The task is to find the biaxial strain in its plane at which GaSe (single layer) has an ionisation energy of 5.99 eV, within 0.01 eV. The calculations are carried out with r2SCAN in VASP. Calculations are possible at -2, -1, 0, +1 and +2 %, but not at any setting in between.

A first run at +2 % yields 5.96 eV. At the extreme setting the value is too low. With no setting further out to try, the search has to continue on the opposite side, and +1 % is the next candidate. Its result is 6.00 eV. That is within the tolerance, so the search finishes after two runs. For exactly 5.99 eV, interpolation between the runs gives about +1.25 %.